Our target is a density of 4.585 g/cm³ for ZnAl2O4 (spinel), within 0.009 g/cm³. We vary the biaxial strain in the (001) plane and calculate each setting with rigid-ion Morse in LAMMPS. We restrict the search to -3, -1.5, 0, +1.5 and +3 %, since the setup allows runs at these settings only.

The first result is 4.665 g/cm³, at 0 %. The result so far is too high. Since stretching a crystal usually lowers its density, the search moves to +3 %, which gives 4.582 g/cm³. The search ends here: +3 % gives 4.582 g/cm³, which meets the target.